# Setting strain along [010] under uniaxial stress for a target volume per atom in TaNbO5 (P2_1/m)

Which strain along [010] under uniaxial stress gives TaNbO5 (P2_1/m) a volume per atom of 14.27 Å³? The tolerance is 0.01 Å³. Runs with PET-OMat-S in UPET settle this. Each run must use one of the settings -3.6, -2.4, -1.2 and 0 %.

Run one is at -1.2 %. It gives 14.33 Å³.

The value so far is too high. It is known that stretching a crystal usually gives it more volume. The next setting is chosen on the side this points to. That setting is -2.4 %. It gives 14.27 Å³. The tolerance is met. The search is complete after two runs.